The task is to find, among 9 crystals with the wurtzite structure, one whose minimum direct gap is 0.42 eV to within 0.10 eV. Each candidate is calculated separately with HSEsol in VASP. These calculations use structures that had already been relaxed with PBE.

The mean atomic mass of every candidate is already known and is listed below.

\begin{tabular}{lr}
\hline
candidate & mean atomic mass (u) \\
\hline
ZnO & 40.7 \\
BeTe & 68.3 \\
CuI & 95.2 \\
GaN & 41.9 \\
CdS & 72.2 \\
GaSb & 95.7 \\
ZnS & 48.7 \\
SiSn & 73.4 \\
CdSe & 95.7 \\
\hline
\end{tabular}

The choice is guided by earlier results for crystals with the wurtzite structure, in which a higher mean atomic mass mostly comes with a smaller minimum direct gap. Our first choice is ZnS, and its minimum direct gap is 3.15 eV. This is too high, so the next candidate should have a higher mean atomic mass: GaSb, with 95.7 u. It gives 0.41 eV. Its value matches the target of 0.42 eV within the tolerance, and the search stops after two runs.